# Matching a required minimum direct gap within crystals of three elements

Among 10 crystals of three elements, one with a minimum direct gap of 2.3 eV (tolerance 0.2 eV) is sought. The minimum direct gap is calculated candidate by candidate using HSEsol in VASP. The crystal structures were relaxed beforehand with r2SCAN.

Each candidate's mean atomic mass is available beforehand and is given in the table.

| candidate | structure | mean atomic mass (u) |
|---|---|---|
| Y5InN6 | P2/m | 53.6 |
| GaIn4As5 | I-4 | 90.4 |
| GaIn2As3 | Imm2 | 87.4 |
| YAl3N4 | Pm-3m | 28.2 |
| ZnGeO3 | R-3 | 37.2 |
| ZrTiO4 | Pmmm | 33.8 |
| ZnSnP2 | I-42d | 61.5 |
| CsNbO3 | cubic perovskite | 54.8 |
| TiGeO4 | P312 | 30.7 |
| ZrTi3O8 | C222 | 30.2 |

Among crystals of three elements, a higher mean atomic mass has mostly gone with a smaller minimum direct gap in earlier results. The search uses this to pick the next candidate.

The first calculation, for ZnGeO3, gives a minimum direct gap of 4.5 eV.

As the result is too high, the search moves to a higher mean atomic mass, choosing ZnSnP2 (61.5 u). This gives 1.6 eV.

On a linear estimate, the target corresponds to a mean atomic mass near 55.6 u. Among the remaining crystals CsNbO3 is closest, at 54.8 u, and its result is 2.2 eV.

That matches the target of 2.3 eV, and the search stops after three runs.